**Search over pressure for a target volume per atom of Sc2Sb2Te3Se3 (Pm)**

The task is to find the pressure at which Sc2Sb2Te3Se3 (Pm) has a volume per atom of 26.73 Å³, within 0.10 Å³. The calculations use r2SCAN+D3(BJ) in VASP. Results can be obtained at 0, 1, 2 and 4 GPa only.

The first run is at 0 GPa and gives 28.29 Å³.

So far the value is too high. It is known that pressure lowers the volume per atom. This points to 2 GPa as the next setting. The result is 26.72 Å³.

This matches the target of 26.73 Å³ within the tolerance. The search stops here.